We search for the biaxial strain in the (001) plane that sets the mean nearest-neighbour distance of Ba2HfS4 (I4/mmm) to 2.660 Å within 0.001 Å. Each run uses SevenNet-0+D3(BJ) in SevenNet 0.13.0. Calculations are available only at -2.25, -1.5, -0.75 and 0 %.

Our first run uses 0 % and returns 2.669 Å.

The current result is too high. It is known that stretching a crystal usually moves its atoms apart. This points to -0.75 %, which yields 2.665 Å.

We draw a straight line through the last two results. It reaches the target at about -1.69 %. At -1.5 %, the nearest option, we obtain 2.661 Å.

With this result inside the tolerance, the search stops.